The biaxial strain in the (0001) plane at which the density of LaAl2Ge2 (P-3m1) comes to 5.00 g/cm³, within 0.01 g/cm³, is sought. Calculations were performed with PBEsol in GPAW. No settings other than -1.5, -0.75, 0, +0.75 and +1.5 % were considered in the calculations.

The value obtained in the first run, at 0 %, is 5.08 g/cm³. The next run used +0.75 %, which gave 5.04 g/cm³. This setting was chosen on the side indicated by physics, since stretching a crystal usually lowers its density and the preceding value was too high.

A straight line through the last two runs reaches the target at about +1.50 %. The nearest available setting is +1.5 %, which gives 5.00 g/cm³. With 5.00 g/cm³ at +1.5 %, the target is reached. The search required three runs.